### A screen of crystals that contain boron for a chosen density

We search 11 crystals that contain boron for one with a density of 2.265 g/cm³ to within 0.070 g/cm³, running PBE+D3 calculations in CP2K 2026.2 one candidate at a time.

For every candidate, the mean atomic mass is already known and listed here.

| candidate | structure | mean atomic mass (u) |
|---|---|---|
| B3PN2 | Imm2 | 15.24 |
| AlBSbP | Pmm2 | 47.63 |
| GaBPN | P-6m2 | 31.38 |
| Ga2BP3 | P3m1 | 40.53 |
| AlBP2 | Pmn2_1 | 24.93 |
| AlB5N6 | Amm2 | 13.76 |
| AlBP2 | Cm | 24.93 |
| BP | rock salt | 20.89 |
| Cd4B3SbO10 | Cm | 42.43 |
| AlBSbN | P-6m2 | 43.39 |
| GaBPN | P3m1 | 31.38 |

We let earlier results for crystals that contain boron guide the choice. In those, the ones with a higher mean atomic mass mostly have a higher density.

1. First up is B3PN2. Its density is 3.279 g/cm³.
2. Too high. We move to AlB5N6, whose mean atomic mass is lower at 13.76 u, and get 2.266 g/cm³.

With this result within the tolerance, we have found our crystal after two runs in total.